The target is a volume per atom of 13.164 Å³ for Y2Hf2O7 (Fd-3m), with a tolerance of 0.010 Å³. The setting varied is strain along [001] under uniaxial stress. Each run is a PBE calculation in GPAW. Runs are available only at -2, -1, 0, +1 and +2 %.

First run: 13.234 Å³ at 0 %.

A value that is too high calls for a change of setting. It is known that stretching a crystal usually gives it more volume. This points to −1 %. With −1 %, the value is 13.166 Å³.

The result meets the target within the tolerance. No further runs are needed.